A screen of crystals that contain copper by minimum optical phonon frequency

The target is a minimum optical phonon frequency of 91.53 cm⁻¹, within 3.00 cm⁻¹. There are 11 crystals that contain copper to choose from. Candidates are calculated one by one, using PET-OMat-S in UPET.

The table below shows the bulk modulus for each candidate. These values come from earlier calculations.

| candidate | structure | bulk modulus (GPa) |
|---|---|---|
| Cu12Sn3Sb | Pmm2 | 100 |
| Cu3AuSn4 | C2/m | 76 |
| ScCuTeS | Pmm2 | 35 |
| LaSmCu2Rh2 | Imm2 | 104 |
| Co7Cu3 | Amm2 | 175 |
| ZrHfCu2Si4 | P4mm | 128 |
| Mg4Cu4Se3S5 | R3m | 59 |
| NiCu7 | C2/m | 152 |
| CuRu3 | Pmm2 | 254 |
| Co2NiCu4Ir | P4/mmm | 180 |
| CoCu3 | C2/m | 155 |

For crystals that contain copper, earlier results link two properties. When the bulk modulus is higher, the minimum optical phonon frequency is mostly higher. The search follows this trend. The first candidate is Co7Cu3. Its minimum optical phonon frequency comes out at 70.01 cm⁻¹. This lies below the target. A higher bulk modulus should help. Co2NiCu4Ir is taken next, with a bulk modulus of 180 GPa. The result is 89.45 cm⁻¹. That is close enough to 91.53 cm⁻¹. So this crystal is the answer. It took two runs.